## Tuning the change in volume per atom of SiGe2Sn (Pmm2) through the pressure

We vary the pressure for SiGe2Sn (Pmm2). The goal is a change in volume per atom of −1.497 %, within 0.200 %. The calculations use PET-MAD-S 1.6 in UPET. Settings in between cannot be run. The allowed settings are 1, 2, 3 and 4 GPa.

We start at 4 GPa. The result is −5.550 %.

The first run sits at one end of the available settings. Its value is too low. Settings on one side remain to be tried. Next comes 3 GPa, with a result of −4.328 %.

A linear estimate from the last two runs points to about 0.7 GPa. We take the nearest setting, 1 GPa. The result is −1.571 %.

The result agrees with −1.497 % within the tolerance. The search ends after three runs.

The table below lists all runs described above, in the order in which they were made.

\begin{tabular}{lr}
\hline
pressure (GPa) & change in volume (\%) \\
\hline
4 & -5.550 \\
3 & -4.328 \\
1 & -1.571 \\
\hline
\end{tabular}